We look for the biaxial strain in the (001) plane at which ZrRu (CsCl type) has a density of 8.789 g/cm³, within 0.030 g/cm³, using PBE calculations in SIESTA. Calculations are available only at the following settings: -2.4, -1.2, 0, +1.2 and +2.4 %.

At 0 %, the result is 9.097 g/cm³. So far the result is too high. It is known that stretching a crystal usually lowers its density. The search therefore continues with +1.2 % and obtains 8.954 g/cm³. The last two runs, joined by a straight line, point to about +2.6 %. The run at +2.4 %, the nearest setting, gives 8.803 g/cm³. This lies within the tolerance of the target, so the search ends after three runs.